Using PBEsol in SIESTA, I searched for the pressure that brings the density of TaP (NiAs type) to 11.81 g/cm³, within 0.02 g/cm³. Runs can be done at 0, 2.5, 5 and 7.5 GPa and at no other setting.

At 0 GPa, the first run gave 11.42 g/cm³. The value so far is too low. Since pressure raises the density, I moved to 2.5 GPa, which gave 11.55 g/cm³. The last two runs put the target at about 7.5 GPa on a straight line. At 7.5 GPa, the nearest available setting, I got 11.80 g/cm³. Since this lies within the tolerance, no further runs were needed. The search took three runs in total.